Search among crystals that contain tin for a target effective electron mass

Which of 9 crystals that contain tin has an effective electron mass of 0.68 mₑ, within 0.02 mₑ? Candidates are calculated one by one, using PBEsol in VASP 6.6.1.

For each candidate, the band gap from previous calculations is tabulated below.

```
candidate             structure  band gap (eV)
Cd2GeSnO6                    R3           0.83
Cd2Ag4GeSnS8                 Pm           0.36
RbSnF3         cubic perovskite           1.45
Ca4SnPbO8                  P2/m           2.03
HfSi2SnO8                    Pm           2.30
HfSiSn2O8                   R3m           2.84
Al2SiSnO6                    R3           2.01
Zn4SiSnO8                  C2/m           1.29
BaSr2Sn4PbO12            P4/mmm           1.18
```

Past results for crystals that contain tin suggest that a larger band gap mostly means a larger effective electron mass, and this is used to guide the search.

The first calculation, for RbSnF3, yields 0.36 mₑ. The value falls short of the target. We therefore moved to HfSiSn2O8, whose band gap is larger at 2.84 eV, and obtained 0.68 mₑ. The target is met by HfSiSn2O8, at 0.68 mₑ. The search took two runs.